Tuning the in-plane stress of Zr2Hf3C2N3 (Cm) by biaxial strain in the (100) plane

At which biaxial strain in the (100) plane does the in-plane stress of Zr2Hf3C2N3 (Cm) come to 7.0 GPa, within 1.0 GPa? I used PET-OMAD-S calculations in UPET 0.3.1 to find out. Calculations are possible at -3, -1.5, +1.5 and +3 % only, and at no other setting.

My first run was at +3 %, and the result is 12.9 GPa. The current value is too high. From physics, more stretching needs more tensile stress. The next setting is therefore -1.5 %, and there the value is -7.5 GPa. A straight line through the two latest runs points to about +1.7 %. The nearest available setting is +1.5 %, where I obtained 6.8 GPa. The result meets the target of 7.0 GPa within the tolerance, so the search ends after three runs.

The runs described above are listed below in chronological order.

```
strain (%),in-plane stress (GPa)
3,12.9
-1.5,-7.5
1.5,6.8
```